The aim was to identify, among 9 crystals that contain molybdenum, a crystal whose Fermi velocity is 4.35 ×10⁵ m/s to within 0.10 ×10⁵ m/s, with each candidate calculated in turn by SCAN in GPAW. All calculations were carried out on structures that had been relaxed beforehand using PBE.

For every candidate, the mean atomic mass was available beforehand and is given below.

| candidate | mean atomic mass (u) |
|---|---|
| TiMoCN (P3m1) | 42.46 |
| MnMoP2 (P-3m1) | 53.21 |
| TaWMo2 (P2/m) | 139.17 |
| TaNbMo2 (P2/m) | 116.44 |
| Ta2Mo (Fmmm) | 152.62 |
| MoN (WC type) | 54.98 |
| TiMo (Cmmm) | 71.91 |
| NiMo (P4/mmm) | 77.32 |
| WMo (Cmmm) | 139.90 |

In earlier results for crystals that contain molybdenum, crystals with a higher mean atomic mass mostly had a higher Fermi velocity as well, which guides the selection here.

The search starts with TaWMo2, which yields a Fermi velocity of 7.65 ×10⁵ m/s. As the result is too high, MoN was taken next because of its lower mean atomic mass, 54.98 u, and it gives 6.51 ×10⁵ m/s. Being too high, this led us to a candidate with a lower mean atomic mass, namely TiMoCN (42.46 u), for which the calculation gives 2.68 ×10⁵ m/s. On a linear estimate from the two most recent results, the target corresponds to a mean atomic mass near 47.92 u. The closest remaining candidate is MnMoP2, at 53.21 u. Its result is 4.29 ×10⁵ m/s. This crystal is therefore the one that was looked for, and the search ends after four runs.